At which strain along [010] under uniaxial stress does the transverse strain of Hg6Si2O7 (C2/m) come to -0.179 %, within 0.040 %? I answered this with calculations using PBEsol in Quantum ESPRESSO 7.5. Only -1, -0.5, +0.5 and +1 % can be used as settings.

The first run, at +1 %, gives -0.398 %. At this point the result was too low. It is known that a crystal that is stretched in one direction usually shrinks across it, so the next run used +0.5 % and gave -0.203 %. This falls within the tolerance, which ends the search after two runs.